At which biaxial strain in the (001) plane does the in-plane stress of AlIn2BN4 (I-4) reach −5.19 GPa, within 0.50 GPa? I answer this with PBEsol calculations in the unnamed plane-wave code. My calculations cover -2, -1, +1 and +2 % and nothing else.

Starting at +1 %, I get 2.34 GPa.

Because more stretching needs more tensile stress and the current value is too high, the next setting to try is −2 %. It gives −5.45 GPa.

The target is met at −2 %, with −5.45 GPa, after two runs.

Interpolating between the runs, I estimate that exactly −5.19 GPa lies at about −1.90 %.